### Controlling the Fermi velocity of Ta (bcc) by biaxial strain in the (001) plane

For Ta (bcc), we seek the biaxial strain in the (001) plane at which the Fermi velocity comes to 6.120 ×10⁵ m/s within 0.005 ×10⁵ m/s, using r2SCAN calculations in GPAW 26.7.0. Structural relaxation preceded these calculations and used PBE. Calculations are available only at -2, -1, 0, +1 and +2 %, so the answer must be chosen from these settings.

In the first run, at 0 %, the value obtained is 6.073 ×10⁵ m/s. The result lies below the target, but one run cannot tell which way the setting should move. A run at -2 % gives 6.119 ×10⁵ m/s. The target of 6.120 ×10⁵ m/s is thereby reached within the tolerance, after two runs in total.